Search over biaxial strain in the (10-10) plane for a given in-plane stress of Sc2AlGaO6 (P-6m2)

Which biaxial strain in the (10-10) plane brings the in-plane stress of Sc2AlGaO6 (P-6m2) to 1.9 GPa, within 0.4 GPa? Calculations with MACE-MPA-0, done in MACE, settle this. The available settings are -1.5, -0.75, +0.75 and +1.5 %. No other setting can be run.

At +1.5 %, the first run gives 4.0 GPa. The value so far is too high. Since more stretching needs more tensile stress, the next setting is -0.75 %. It gives -2.1 GPa. The last two runs define a straight line. It meets the target near +0.73 %. The closest setting is +0.75 %, which gives 2.0 GPa. This lies within the tolerance. The search is complete after three runs.